The volume per atom of YNi4B (P6/mmm) should reach 11.74 Å³, within 0.03 Å³. The pressure needed for this is found by SevenNet-0 calculations in SevenNet. Only the settings 0, 2.5, 5, 7.5 and 10 GPa are accessible to the calculations.

At 0 GPa, the first run yields 12.45 Å³. The result so far is too high. The search continues on the side indicated by the fact that pressure lowers the volume per atom, with 5 GPa giving 12.08 Å³. A straight line through the last two runs reaches the target at about 9.6 GPa. The nearest available setting, 10 GPa, gives 11.76 Å³. This lies within the tolerance, and the search is complete.